Task: among 10 crystals of space group R-3m that contain chlorine, identify one whose minimum direct gap is 3.0 eV to within 0.1 eV. The minimum direct gap is obtained with PBEsol calculations in GPAW 26.7.0, one crystal at a time.

We begin with the formation energy of each candidate, known from earlier calculations.

```
candidate     formation energy (eV/atom)
NaClF2                             -1.52
Ba2AsCl                            -1.72
CsScCl4                            -2.02
Cs2Pb2Br3Cl3                       -1.48
K4NbBiCl12                         -1.58
BaPbCl6                            -1.39
Ag2BrCl                            -0.39
Ca2AsCl                            -1.68
Ca2PCl                             -1.71
Cs4HfPbCl12                        -1.77
```

We are guided by earlier results for crystals of space group R-3m that contain chlorine: where the formation energy is higher, the minimum direct gap is mostly smaller.

We begin with Ag2BrCl, which gives 0.5 eV.

The value is too low. Moving to a lower formation energy, Cs2Pb2Br3Cl3 (-1.48 eV/atom) gives 1.5 eV.

Too low. We therefore take Cs4HfPbCl12, whose formation energy is lower (-1.77 eV/atom), and obtain 1.7 eV.

Below target, so the next candidate has a lower formation energy. This is CsScCl4, at -2.02 eV/atom, giving 3.0 eV.

That is close enough to the target, so this crystal is the answer.